# Minimum direct gap of Li2Se (antifluorite) as a function of biaxial strain in the (111) plane

At what biaxial strain in the (111) plane does the minimum direct gap of Li2Se (antifluorite) equal 3.256 eV to within 0.010 eV? This is determined by PBEsol calculations in VASP 6.6.1. Runs can be performed at -2, -1, 0, +1 and +2 %, and at no other setting.

Starting at 0 %, the result is 3.367 eV. The value exceeds the target, and the direction of the dependence is not yet known. A second run at +2 % gives 3.152 eV. From the last two runs a linear estimate gives about +1.0 %, so the next run is at +1 %, the nearest setting to it. It returns 3.260 eV. The tolerance is met, and no further runs are needed. The search took three runs.